The lattice parameter a of NaTlO2 (R-3m) was to be brought to 3.3400 Å, within 0.0020 Å, by choosing the pressure. Each run used PET-OMAD-S in UPET. Runs were possible only at 0, 1.5, 3 and 4.5 GPa.

The search started at 0 GPa, which gave 3.3691 Å. It is known that pressure usually shortens the lattice parameters. Because the current value was too high, 1.5 GPa was chosen next. It gave 3.3535 Å.

A straight line through the last two runs reached the target at about 2.8 GPa. The nearest available setting, 3 GPa, gave 3.3394 Å. This was close enough to 3.3400 Å to end the search. In total it took three runs.